We look for the pressure that brings the density of SrMgH4 (Cmc2_1) to 2.68 g/cm³, with a tolerance of 0.02 g/cm³. Each run uses SevenNet-l3i5 in SevenNet. For this task, you pick your runs from 0, 2, 4 and 6 GPa and from nothing else.

At 0 GPa, the first calculation yields 2.55 g/cm³. So far the result is too low. We know that pressure raises the density. This tells us which side to search, and the next run uses 2 GPa, which gives 2.68 g/cm³. The value is within the tolerance, and the search ends after two runs.